### Search over biaxial strain in the (0001) plane for a wanted density of AlBPN (P-6m2)

It was to be found at which biaxial strain in the (0001) plane the density of AlBPN (P-6m2) comes to 2.422 g/cm³, within 0.009 g/cm³. For this, calculations were run with PBE+D3(BJ) in Quantum ESPRESSO. No runs can be made at settings other than -2, -1, 0, +1 and +2 %.

A first run was made at 0 % and gave 2.447 g/cm³. So far the value is too high. The next setting, +2 %, was picked on the side indicated by the fact that stretching a crystal usually lowers its density, and it gave 2.354 g/cm³. A linear estimate from the last two runs puts the target at about +0.5 %, so the nearest setting available, +1 %, was used next. It gave 2.400 g/cm³. No setting was found that meets the tolerance. The target of 2.422 g/cm³ lies between the results for the neighbouring settings 0 % and +1 %, but neither is close enough. The closest is +1 %, with 2.400 g/cm³. A straight line between the two results reaches the target at about +0.5 %.